# Identifying, among crystals of space group P6_3mc, a crystal of given bulk modulus

The aim is to identify, among 8 crystals of space group P6_3mc, a crystal whose bulk modulus is 63 GPa within 1 GPa. Candidates are calculated sequentially with Stillinger-Weber, using LAMMPS.

The table below lists the mean nearest-neighbour distance of each candidate, taken from earlier calculations.

```
candidate,mean nearest-neighbour distance (Å)
ZnHg3S4,2.423
HgS,2.536
Hg3TeSe2,2.659
ZnSe,2.455
ZnS,2.340
Cd4HgSe5,2.621
CdHgS2,2.529
CdS,2.526
```

The selection relies on a trend seen in earlier results for crystals of space group P6_3mc: a larger mean nearest-neighbour distance mostly accompanies a lower bulk modulus. The first calculation, for CdS, gives 61 GPa. With the value too low, the next choice is ZnSe, whose mean nearest-neighbour distance of 2.455 Å is smaller. The calculation gives 63 GPa. The value is within the tolerance of the target, so this is the crystal that was looked for, and two runs were needed.